### Finding the strain along [111] under uniaxial stress that gives CoSi2 (fluorite) a chosen mean nearest-neighbour distance

We want to know at which strain along [111] under uniaxial stress the mean nearest-neighbour distance of CoSi2 (fluorite) comes to 2.314 Å, allowing a deviation of 0.001 Å. Calculations with PBE in GPAW 26.7.0 give the answer. Keep in mind that the settings are fixed in advance. Only -1, 0, +1 and +2 % can be used.

A first calculation at +2 % yields 2.328 Å. At this point the value is too high. It is known that stretching a crystal usually moves its atoms apart, so the search moves to +1 %. The result there is 2.327 Å. That step was in the right direction, but short of the target. A run further on, at 0 %, gives 2.326 Å. Since the last step fell short of the target, we go on to −1 %. The result is 2.314 Å. That is close enough to 2.314 Å, and no further runs are needed.